### Which of the crystals of three elements has the wanted longitudinal speed of sound

One candidate at a time, LDA runs in VASP look for a crystal among 10 crystals of three elements with a longitudinal speed of sound of 6.7 km/s, within 0.1 km/s. The table gives the known mean atomic mass for every candidate.

<table>
<tr><th>candidate</th><th>structure</th><th>mean atomic mass (u)</th></tr>
<tr><td>SrTiO3</td><td>cubic perovskite</td><td>36.70</td></tr>
<tr><td>TiAlNi2</td><td>Heusler</td><td>48.06</td></tr>
<tr><td>Ca2ZnO3</td><td>P-3m1</td><td>32.26</td></tr>
<tr><td>CrAl2Fe</td><td>P4/mmm</td><td>40.45</td></tr>
<tr><td>YGaN2</td><td>P3m1</td><td>46.66</td></tr>
<tr><td>WSiGe</td><td>Cmmm</td><td>94.85</td></tr>
<tr><td>Ga2NiRu</td><td>P4/mmm</td><td>74.80</td></tr>
<tr><td>HfInCu2</td><td>Heusler</td><td>105.10</td></tr>
<tr><td>LuYO3</td><td>P3m1</td><td>62.37</td></tr>
<tr><td>Al2CoCu</td><td>P4/mmm</td><td>44.11</td></tr>
</table>

For crystals of three elements, earlier results suggest that the longitudinal speed of sound is mostly lower where the mean atomic mass is higher, so the choice follows the mean atomic mass. LuYO3 comes first. Its longitudinal speed of sound is 5.5 km/s. Since the result falls short of the target, the next candidate is chosen with a lower mean atomic mass. This is Ca2ZnO3, with a mean atomic mass of 32.26 u, and its calculation yields 7.0 km/s. A straight line through the two latest results reaches the target at a mean atomic mass of about 38.28 u. Next is SrTiO3, the closest left at 36.70 u, giving 8.3 km/s. SrTiO3 breaks the rule of thumb and moves away from the target. Since mean atomic mass is not all that counts, the search goes on. To come down, the next choice is TiAlNi2, whose mean atomic mass of 48.06 u is higher. It gives 6.6 km/s. The result meets the target of 6.7 km/s, which ends the search with this crystal.